Target: a volume per atom of 23.6 Å³ for GaIn2AuP4 (Pmm2), tolerance 0.1 Å³. Variable: biaxial strain in the (100) plane. Calculations: PET-MAD-S 1.6 in UPET 0.3.1. The set of permitted settings is -2.4, -1.2, 0, +1.2 and +2.4 %. Runs outside this set are not possible.

The first run, at 0 %, gives 23.1 Å³.

Stretching a crystal usually gives it more volume. With the value too low, this points to +2.4 % as the next setting. Result: 23.6 Å³.

This satisfies the tolerance, so no further runs are needed. Total: two runs.